Shear modulus of crystals that contain zinc: selection of a candidate

Among 8 crystals that contain zinc, one with a shear modulus of 55.6 GPa within 0.9 GPa is sought. Each candidate is calculated separately using SevenNet-0 in SevenNet. Values of the formation energy from earlier calculations are available for the candidates and are summarised below.

\begin{tabular}{lrr}
\hline
candidate & structure & formation energy (eV/atom) \\
\hline
ZnCrFeHg & P4mm & 0.29 \\
MgZn2CdO4 & Cm & -1.63 \\
Mg2Zn2SiSnO8 & C2/m & -2.07 \\
Zn6CdHgSe8 & Cm & -0.63 \\
ZnCd3Te4 & P-43m & -0.48 \\
MgZnNF & P-6m2 & -1.23 \\
MgZn4O5 & Cm & -1.70 \\
ZnGeSnO4 & Imma & -1.26 \\
\hline
\end{tabular}

The choice was guided by earlier results for crystals that contain zinc, in which a higher formation energy mostly comes with a lower shear modulus.

1. The first candidate is MgZn2CdO4, with a shear modulus of 33.5 GPa.
2. The value is below the target, and Mg2Zn2SiSnO8, with a lower formation energy of −2.07 eV/atom, is tried next. It gives 55.5 GPa.

Since the result agrees with 55.6 GPa, this crystal is the one that was looked for.